The target is a lattice parameter a of 11.201 Å for Al2Ga3BN6 (Cm), within 0.006 Å. The corresponding pressure is located by a sequence of SevenNet-0 calculations in SevenNet. Within the present scheme, calculations are possible exclusively at 0, 2, 4 and 6 GPa.

At 0 GPa, the first calculation yields 11.283 Å.

The current value is too high. It is known that pressure usually shortens the lattice parameters. The search therefore moves to 2 GPa, which yields 11.249 Å.

A linear estimate from the last two runs gives about 4.8 GPa. Since 4 GPa is the nearest available setting, it is used next, yielding 11.216 Å.

Since the last step moved towards the target without reaching it, the setting is advanced further, to 6 GPa, where the value is 11.184 Å.

The available settings do not include one that reaches 11.201 Å within the tolerance. The results for the neighbouring settings 4 GPa and 6 GPa lie on either side of it, with 4 GPa the closer at 11.216 Å. Linear interpolation between these results gives about 4.9 GPa.